This section looks for the share of Cd replaced by Zn at which CdTe (zinc blende) has a Young's modulus of 58.6 GPa. A deviation of 1.0 GPa is allowed. The calculations use LDA in VASP. Runs are possible only at the following settings: 0, 25, 50, 75 and 100 %.

A first run is made at 0 %. It gives 40.7 GPa. The first result, taken at the outermost setting, was under the target. The search can only move one way from there, so 25 % followed, giving 46.7 GPa. I drew a straight line through the last two results. It meets the target at about 75 %. The nearest setting is 75 %, which gives 58.6 GPa. The result matches 58.6 GPa within the tolerance. So the search stops after three runs.